This entry records a search among 15 crystals of space group Cm that contain arsenic for one with a formation energy of −0.32 eV/atom, to within 0.01 eV/atom. Candidates are calculated one after another using PBE in GPAW. Earlier calculations provide the volume per atom for every candidate, as given in the following table.

| candidate | volume per atom (Å³) |
|---|---|
| Al2GaSbAs2 | 25.71 |
| Al2Ga2InAs5 | 24.80 |
| In5As4P | 28.75 |
| Cu2As2TeSe2S3 | 25.90 |
| AlIn2AsP2 | 25.26 |
| In2AsP | 27.82 |
| Al3Ga3SbAs5 | 24.77 |
| Ag2As2Te2SeS3 | 28.93 |
| Al2Ga2InSb2As3 | 27.18 |
| Ga3In3SbAs5 | 27.60 |
| Ga2In2Sb3As | 31.32 |
| AlIn3Bi2As2 | 32.54 |
| AlGa4SbAs4 | 25.01 |
| GaIn5As6 | 28.45 |
| Al3Ga3BiSb3As2 | 28.17 |

In earlier work on crystals of space group Cm that contain arsenic, crystals with a larger volume per atom have mostly shown a higher formation energy. The next candidate is chosen with this in mind.

1. For Al3Ga3BiSb3As2, the first candidate, the calculation gave −0.20 eV/atom.
2. As the value is too high, the search moved to a smaller volume per atom, choosing Al2GaSbAs2 (25.71 Å³). The calculation gave −0.33 eV/atom.

This identifies the crystal in question, and no further candidates were examined.